Which of 10 crystals of three elements has a minimum direct gap of 2.342 eV, within 0.200 eV? We answer this by calculating one candidate at a time with HSE06@PBE in GPAW. Before these calculations, all structures were relaxed with r2SCAN. Before the search, the mean atomic mass of each candidate is available. The values are these:

```
candidate  structure  mean atomic mass (u)
AlGa5N6         P31m                    38
Y2Mg3P4        P-43m                    42
ZrHfO4      P2_12_12                    56
Si5SnC6           R3                    28
CaCO3           Ama2                    20
MgCdS2          P3m1                    50
Zn3Te2Se        C222                    88
Al5In3N8        P3m1                    37
Al4GaP5         Imm2                    33
AlGaSe3         C2/m                    67
```

For crystals of three elements, earlier results indicate that the minimum direct gap is mostly smaller when the mean atomic mass is higher. The next candidate is chosen with this in mind.

For Al5In3N8, the first candidate, the minimum direct gap is 1.486 eV. Too low. The next candidate should have a lower mean atomic mass, so we take Al4GaP5, whose mean atomic mass is 33 u. Result: 2.345 eV. That meets the target of 2.342 eV, so the search stops with this crystal.